This search asks which of 11 crystals that contain potassium reaches a minimum direct gap of 4.7 eV, within 0.2 eV. The minimum direct gap is computed for a single candidate at each step, with PBEsol in GPAW. Earlier calculations give the volume per atom of each candidate, listed below.

| candidate | volume per atom (Å³) |
|---|---|
| K4MgAsP (R3m) | 36.65 |
| K4PCl (P-6m2) | 30.22 |
| K4CdAs2 (R-3m) | 37.31 |
| KMnBi (P4/nmm) | 29.31 |
| K2PtC2 (P-3m1) | 23.17 |
| K2HgSnTe4 (I-42m) | 32.95 |
| KInSe2 (I4/mcm) | 27.54 |
| K2VAgS4 (Fddd) | 25.02 |
| Rb2KBiF6 (Fm-3m) | 21.23 |
| K2Pd3Se4 (Fddd) | 24.70 |
| Rb2KAlF6 (Fm-3m) | 16.24 |

For crystals that contain potassium, earlier results suggest a simple guide: a larger volume per atom usually comes with a smaller minimum direct gap.

We start with K4MgAsP, whose minimum direct gap comes out as 0.6 eV. That is too low, so the next candidate should have a smaller volume per atom: K2PtC2, with 23.17 Å³. It gives 0.9 eV. With the result below the target, the next choice is Rb2KAlF6, which has a smaller volume per atom of 16.24 Å³. Its result is 6.6 eV. Too high. We move to Rb2KBiF6, whose volume per atom is larger at 21.23 Å³, and get 4.7 eV. That meets the target of 4.7 eV, and this crystal is the one we were after.